# Finding the strain along [1-100] under uniaxial stress at which SiC (R3m) reaches a target volume per atom

Calculations with CHGNet 0.3.0 in the chgnet package are used to determine the strain along [1-100] under uniaxial stress at which the volume per atom of SiC (R3m) equals 10.577 Å³, within a tolerance of 0.006 Å³. Calculations can be carried out only at the following settings: 0, +1.2, +2.4 and +3.6 %.

Starting at 0 %, the value comes out as 10.497 Å³. The value obtained so far is too low. Since stretching a crystal usually gives it more volume, the next run uses +2.4 %, which gives 10.573 Å³. Since this is within the tolerance, the search is complete.